**Finding the share of Ge replaced by Si at which BaZrAl4Ge4 (P2/m) attains a chosen transverse speed of sound**

Using MACE-MPA-0 in MACE, I searched for the share of Ge replaced by Si at which the calculated transverse speed of sound of BaZrAl4Ge4 (P2/m) equals 2.71 km/s to within 0.03 km/s. Calculations can be carried out only at the following settings: 25, 50, 75 and 100 %.

I started the search at 25 %, which gave 2.52 km/s. My first run, at an end of the range of settings, fell short of the target. With every remaining setting on one side of it, I continued with 50 % and obtained 2.71 km/s. This is close enough to 2.71 km/s to fall within the tolerance, so no further runs were needed.